Volume per atom of Hg2SeS (P3m1) as a function of biaxial strain in the (0001) plane

The question considered here is at which biaxial strain in the (0001) plane the volume per atom of Hg2SeS (P3m1) reaches 26.01 Å³, to within 0.05 Å³. It is answered by calculations with LDA in SIESTA. Calculations can be performed only at the following settings: -2.4, -1.2, 0, +1.2 and +2.4 %.

The initial run is made at 0 %. It gives 26.58 Å³.

The next run uses -1.2 % and gives 26.31 Å³. This setting was chosen because the value so far was too high, and stretching a crystal usually gives it more volume.

A straight line through the last two runs reaches the target at about -2.5 %. The nearest available setting is -2.4 %, which gives 26.04 Å³.

The result is thus close enough to the target, and the search is complete after three runs.